## Crystals of space group P-4m2: identification of a crystal with a specified formation energy

The search covers 15 crystals of space group P-4m2, with the aim of finding a formation energy of -0.834 eV/atom (tolerance 0.100 eV/atom). Candidates were calculated one after another with PBE in Quantum ESPRESSO.

For each candidate, the mean nearest-neighbour distance is available from earlier calculations and is given in the following table.

```json
[
  {"candidate": "Zr3SiO8", "mean nearest-neighbour distance (Å)": 1.99},
  {"candidate": "TiNbO4", "mean nearest-neighbour distance (Å)": 1.96},
  {"candidate": "YNbO4", "mean nearest-neighbour distance (Å)": 2.10},
  {"candidate": "GaAlP2", "mean nearest-neighbour distance (Å)": 2.38},
  {"candidate": "KCuPbN2", "mean nearest-neighbour distance (Å)": 2.40},
  {"candidate": "Al2SbP", "mean nearest-neighbour distance (Å)": 2.49},
  {"candidate": "HfCoNi", "mean nearest-neighbour distance (Å)": 2.56},
  {"candidate": "RbMgScN2", "mean nearest-neighbour distance (Å)": 2.34},
  {"candidate": "HfNbO4", "mean nearest-neighbour distance (Å)": 2.05},
  {"candidate": "Hf2Si4GeSnO16", "mean nearest-neighbour distance (Å)": 1.71},
  {"candidate": "ZrNbO4", "mean nearest-neighbour distance (Å)": 2.06},
  {"candidate": "Mn2Co2SbAs", "mean nearest-neighbour distance (Å)": 2.44},
  {"candidate": "Mg2PbP2", "mean nearest-neighbour distance (Å)": 2.72},
  {"candidate": "Nb3Ga2Fe3C2", "mean nearest-neighbour distance (Å)": 2.17},
  {"candidate": "ZrGe2Sn", "mean nearest-neighbour distance (Å)": 2.69}
]
```

The choice of candidates relied on earlier results for crystals of space group P-4m2, in which the formation energy is mostly higher where the mean nearest-neighbour distance is larger.

The search starts with Zr3SiO8, which gives -2.910 eV/atom. Too low. Moving to a larger mean nearest-neighbour distance, the next candidate is Mn2Co2SbAs (2.44 Å), which yields -0.113 eV/atom. The linear estimate from the last two results is a mean nearest-neighbour distance of about 2.32 Å. The closest remaining candidate is RbMgScN2, with 2.34 Å, and it yields -0.795 eV/atom. The result matches the target of -0.834 eV/atom within the tolerance, so this is the crystal sought.